# Mean nearest-neighbour distance of SnC (zinc blende) as a function of pressure

The task is to find the pressure at which the mean nearest-neighbour distance of SnC (zinc blende) reaches 2.1427 Å, within 0.0030 Å. PBE calculations in VASP 6.6.1 provide the answer. We can run calculations only at 0, 4, 8 and 12 GPa.

The first run, at 4 GPa, gives 2.1806 Å. The current result is too high, and pressure usually brings the atoms closer together. The search therefore tries 12 GPa next and obtains 2.1440 Å. This is close enough to 2.1427 Å to meet the tolerance, so no further runs follow.